The bulk modulus of crystals that contain oxygen and the search for a prescribed value

One of 12 crystals that contain oxygen with a bulk modulus of 137.8 GPa, within a tolerance of 4.0 GPa, is sought. The candidates are calculated in turn with SevenNet-0, using SevenNet.

From earlier calculations, the volume per atom is known for each of the candidates. The table below gives these values.

| candidate | volume per atom (Å³) |
|---|---|
| La2TiPbO6 (R-3) | 15.388 |
| Zn3HgO4 (P3m1) | 13.693 |
| Sr4TaNbAl2O12 (I4/mmm) | 12.435 |
| Li2IrOsO6 (R-3) | 10.127 |
| InAuO3 (C2/c) | 14.219 |
| Zr2GeO6 (P-3m1) | 10.754 |
| HfTaO4 (P-4m2) | 11.057 |
| Mg3Zr2O7 (Cmc2_1) | 11.739 |
| SrNb2PbO6 (P4/mmm) | 13.719 |
| Mg2Cd2SiSnO8 (Imm2) | 12.111 |
| LiInO (P4/mmm) | 13.856 |
| CaZn5O6 (R3) | 13.138 |

Earlier results for crystals that contain oxygen show that those with a larger volume per atom mostly have a lower bulk modulus. This is used to guide the choice of candidates.

The search begins with Mg2Cd2SiSnO8, and its bulk modulus is found to be 129.9 GPa. To raise the result, a crystal with a smaller volume per atom is required, and Mg3Zr2O7, with 11.739 Å³, is selected. It gives 135.6 GPa. Since this value lies within the tolerance, the crystal is identified as the one that was sought, two runs having been made in all.